Which of 11 crystals that contain indium has a minimum direct gap of 2.024 eV, within 0.060 eV? I calculate the minimum direct gap candidate by candidate with PW91 in Quantum ESPRESSO. For the structures, I used those obtained earlier by relaxation with PBEsol. The mean atomic mass is already known for each candidate:

| candidate | mean atomic mass (u) |
|---|---|
| AlIn3P4 (P3m1) | 61.9 |
| InP (zinc blende) | 72.9 |
| ScAlIn2O6 (R3) | 39.8 |
| AlIn2AsP2 (P3m1) | 65.6 |
| YSc3Al3In2N9 (P31m) | 36.7 |
| InBSbP (R3m) | 69.6 |
| ZnIn2O4 (spinel) | 51.3 |
| YSc3Ga3In2N9 (P31m) | 43.8 |
| InTlS2 (R-3m) | 95.8 |
| AlGaIn2N4 (I-4) | 47.8 |
| YGaIn2N4 (I-4) | 55.5 |

Among crystals that contain indium, a higher mean atomic mass has mostly gone with a smaller minimum direct gap in earlier results. I let this guide my choice. I start with InTlS2. Its minimum direct gap comes out as 1.080 eV. With the result below the target, I go to a lower mean atomic mass and calculate InBSbP (69.6 u). It gives 0.652 eV. The result for InBSbP went against the expected direction, so the mean atomic mass is not all that matters. I carry on with the search. Since the result falls short of the target, I choose ScAlIn2O6, with a lower mean atomic mass of 39.8 u. It yields 2.647 eV. Drawing a straight line through the last two results gives a mean atomic mass of about 49.1 u for the target. Of those left, AlGaIn2N4 is closest, at 47.8 u. The result is 0.971 eV. I estimate with a straight line through the last two results that the target lies at a mean atomic mass of about 42.8 u. The nearest remaining candidate, YSc3Ga3In2N9 (43.8 u), gives 2.064 eV. That matches the target of 2.024 eV within the tolerance, and I stop after five runs.